# Choosing among point defects in crystals that contain molybdenum by their changes in volume per atom

The task is to find, among 12 point defects in crystals that contain molybdenum, one whose change in volume per atom is 4.873 % to within 0.200 %. Each candidate is calculated separately with PBE+D3(BJ) in VASP. For each candidate the distance to the site's neighbours is already known from earlier calculations:

```
candidate   crystal structure                                               defect  mean distance to neighbours (Å)
WMoSe3S                  P3m1                           In-doped, cell of 24 atoms                             2.63
Mo2Se3S                  P3m1  12.5% In, −0.75% biaxial strain in the (0001) plane                             2.71
Mo4TeSe3S4               P3m1                           Ta-doped, cell of 36 atoms                             2.59
WMoS4                    Pmma                           Re-doped, cell of 24 atoms                             2.40
TaMoS4                  P-6m2     25% As, −1.2% biaxial strain in the (0001) plane                             2.79
NbMoSe2S2               P-6m2                           In-doped, cell of 24 atoms                             2.60
WMoSe2S2                 P3m1                           Bi-doped, cell of 36 atoms                             2.89
WMoSe4                  P-6m2  6.25% Cl, +0.75% biaxial strain in the (0001) plane                             2.51
WMo3SeS7                 P3m1                            I-doped, cell of 48 atoms                             2.77
MoSnS4                   Pmmn                           As-doped, cell of 24 atoms                             2.57
WMoSeS3                  P3m1                           Nb-doped, cell of 36 atoms                             2.50
CdMoTeO6              P-42_1m                           Zn-doped, cell of 36 atoms                             2.03
```

Among point defects in crystals that contain molybdenum, a larger distance to the site's neighbours mostly goes with a larger change in volume per atom, according to earlier results. We use this to choose the next candidate.

The first candidate is In-doped WMoSe3S, with a change in volume per atom of 3.384 %.

Too low. A larger distance to the site's neighbours should help, so the next candidate is TaMoS4 with 25% As, with a distance to the site's neighbours of 2.79 Å. It gives 4.893 %.

No further crystals need to be checked, since this one is within the tolerance of the target.